The aim here is to find the pressure at which Ti3Ta2Nb2N7 (R3m) has a volume per atom of 9.802 Å³, to within 0.020 Å³, using PET-OMAD-S in UPET 0.3.1. The choice is restricted to the settings 0, 3, 6 and 12 GPa, since runs are possible at these values only.

At 0 GPa, the starting point, the result is 9.991 Å³. It is well established that pressure lowers the volume per atom. With the current value too high, the sensible next choice is 6 GPa, and it yields 9.791 Å³. That is within the tolerance, so the search stops here. If we interpolate between the runs, the point where the result equals 9.802 Å³ lies near 5.67 GPa.